The question addressed is at which pressure the mean nearest-neighbour distance of Sc3GaO6 (R-3) reaches 2.0243 Å, within 0.0030 Å. This is answered by PBE calculations in VASP. Only the settings 0, 3, 6 and 12 GPa are available for the runs.

A first run was made at 0 GPa, giving 2.0525 Å.
The value obtained so far is too high. Since pressure usually brings the atoms closer together, the next run is made with 3 GPa, which gives 2.0377 Å.
Drawing a straight line through the last two results gives about 5.7 GPa for the target. At 6 GPa, the nearest setting available, 2.0243 Å was found.
The value is accepted, since it falls within the tolerance of the target. The search ends after three runs.